### Adjusting strain along [0001] under uniaxial stress to reach a chosen minimum direct gap in TiSiC2 (R3m)

Aim of this series: the strain along [0001] under uniaxial stress giving TiSiC2 (R3m) a minimum direct gap of 1.294 eV within 0.005 eV, found from runs with PBEsol in GPAW. Only the settings 0, +1.2, +2.4 and +3.6 % were available for runs.

The series began at 0 %, with a result of 1.361 eV. The first run had used a setting at one end of the range, and its result was too high. Only settings on one side were left, so +1.2 % came next. It gave 1.328 eV. A linear estimate placed the target at about +2.4 %. The run was made at +2.4 % instead, as the nearest possible setting, and gave 1.294 eV. The search ended here, since the result was inside the tolerance. Total: three runs.